Finding the share of Bi replaced by Sb that gives GeSnBi4Te8 (Cm) a chosen density

At which share of Bi replaced by Sb does the density of GeSnBi4Te8 (Cm) reach 7.029 g/cm³, within 0.050 g/cm³? Calculations with PBE+D3(BJ) in VASP 6.6.1 answer this. Runs can be made at 0, 25, 50, 75 and 100 % only.

The first run, at 0 %, gives 7.484 g/cm³.

A result that is too high at an extreme setting leaves settings on one side only. The search therefore continued with 50 %. This run gave 6.997 g/cm³.

The value is within the tolerance of the target, so the search stopped.

Interpolation between the runs gives exactly 7.029 g/cm³ at about 46.7 %.